## Finding the thickness of a film with (110) faces that gives InN (zinc blende) a chosen mean nearest-neighbour distance

The question here is at which thickness of a film with (110) faces the mean nearest-neighbour distance of InN (zinc blende) reaches 2.123 Å, within 0.004 Å. We answer it with calculations using r2SCAN in VASP 6.6.1. Calculations are available only at the following settings: 3.5, 7.1, 10.6 and 14.1 Å.

The first run, at 7.1 Å, gives 2.109 Å. That is too low, and one run alone does not show which way to go, so a second run is made at 3.5 Å. It gives 2.051 Å. The last step went the wrong way, so the next run is at 14.1 Å, on the other side. It gives 2.136 Å. With the target somewhere between the results at 7.1 Å and 14.1 Å, the next run goes to 10.6 Å and gives 2.125 Å. That is close enough to the target of 2.123 Å, and the search ends after four runs.